Calculations with PBEsol in Quantum ESPRESSO 7.5 are carried out on 12 crystals of space group Cm, one at a time, to find one with a mean nearest-neighbour distance of 1.8989 Å, within 0.0300 Å. The table below gives the known mean atomic mass of every candidate.

| candidate | mean atomic mass (u) |
|---|---|
| AlB3AsN3 | 22.0 |
| Mg4TeSe3 | 57.7 |
| Al2In2BAs5 | 66.9 |
| Y2Sc3AlN6 | 35.3 |
| ZnSiO3 | 28.3 |
| YSc4AlN6 | 31.6 |
| MgGe2SnN4 | 43.0 |
| SnC7 | 25.3 |
| Si5Ge | 35.5 |
| Na4SiGeO6 | 24.1 |
| YScIn2N4 | 52.4 |
| Ga2AsN | 57.1 |

For crystals of space group Cm, previous results indicate that the mean nearest-neighbour distance is mostly larger where the mean atomic mass is higher. The next candidate is chosen on this basis.

For Al2In2BAs5, the first crystal considered, the calculation gives 2.3455 Å.

Being above the target, this result points to a crystal with a lower mean atomic mass. YScIn2N4, whose mean atomic mass is 52.4 u, gives 2.2795 Å.

The target has been exceeded, which calls for a lower mean atomic mass. The next candidate is Y2Sc3AlN6, with 35.3 u, and the result is 2.1742 Å.

Since the result exceeds the target, the next candidate should have a lower mean atomic mass. Na4SiGeO6, at 24.1 u, is selected and yields 1.8840 Å.

This crystal meets the criterion, and no further candidates need to be examined.